For Si (diamond), we seek the pressure that brings the mean nearest-neighbour distance to 2.317 Å, allowing a deviation of 0.002 Å. The values come from Quantum ESPRESSO calculations with PBEsol. Calculations are available at 0, 1.5, 3, 4.5 and 6 GPa and at no other settings.

At 1.5 GPa, the starting point, the result is 2.340 Å. It is known that pressure usually brings the atoms closer together. Given a value that is too high, the search turns to 3 GPa, where the result is 2.328 Å.

A straight line through the last two runs reaches the target at about 4.4 GPa. The nearest available setting is 4.5 GPa, which gives 2.318 Å. That is close enough to the target of 2.317 Å, so no further run is needed.